# Finding the pressure that sets the volume per atom of WSnO5 (I4mm)

We look for the pressure that brings the volume per atom of WSnO5 (I4mm) to 18.09 Å³. A deviation of 0.09 Å³ is allowed. The method is BLYP, in SIESTA. The choice of setting is limited to 0, 3, 6 and 9 GPa.

We begin at 0 GPa and get 19.91 Å³. So far the value is too high. Since pressure lowers the volume per atom, we move to 3 GPa. The result is 19.28 Å³. A linear estimate from the last two runs gives about 8.7 GPa. The closest setting we can use is 9 GPa. The result is 18.03 Å³. The result is close enough to 18.09 Å³. The search ends after three runs.